The aim was to find which of 10 films with (11-20) faces had an electron affinity of 3.72 eV, within 0.09 eV. The electron affinity was calculated for one candidate at a time with r2SCAN in the unnamed plane-wave code. The geometries came from an earlier relaxation with PBEsol.

Values of band gap for all candidates were available from earlier calculations and are tabulated below.

```
candidate         crystal structure    film  band gap (eV)
Zn2CdHgS4(11-20)               P3m1   3.9 Å          2.774
GaIn2Sb3(11-20)                P3m1   4.5 Å          1.277
CdSnO3(11-20)                   R-3   5.5 Å          1.835
MgZn4Se4S(11-20)                R3m   8.0 Å          2.708
LaLuY2O6(11-20)                P3m1   5.5 Å          3.036
In2AsP(11-20)                   R3m   4.2 Å          1.917
In5As3N2(11-20)                 R3m   4.0 Å          1.703
ScZnAlO4(11-20)                 R3m   8.0 Å          3.663
Ga2AsN(11-20)                   R3m   7.1 Å          0.781
ZnHgSeS(11-20)                  R3m  12.2 Å          1.310
```

Earlier results for films with (11-20) faces showed that those with a larger band gap mostly had a smaller electron affinity. This trend guided the choice of candidates.

For Ga2AsN(11-20), the first candidate, the result was 4.34 eV.

Since the value exceeded the target, GaIn2Sb3(11-20) was chosen for its larger band gap of 1.277 eV. Its result was 3.73 eV.

The search ended with GaIn2Sb3(11-20), which gave 3.73 eV and met the target.